To establish the biaxial strain in the (100) plane that gives GeSnO4 (P2/c) an electronic permittivity of 4.59 (tolerance 0.01), a series of PBEsol calculations was performed with the unnamed plane-wave code. Runs are available at -3.6, -2.4, -1.2 and 0 % and at no other settings.

The search started at 0 %, where the value obtained was 4.75.
An extreme setting was used for the first run, and its value exceeded the target. The remaining candidates therefore all lay to one side of it. Moving to −2.4 % gave 4.63.
The last two results, joined by a straight line, point to about −3.2 %. A calculation at the nearest available setting, −3.6 %, gave 4.60.
With 4.60 at −3.6 %, the target was met. In total, three runs were required.

For reference, the runs described above are summarised below in chronological order.

```
strain (%),electronic relative permittivity
0,4.75
-2.4,4.63
-3.6,4.60
```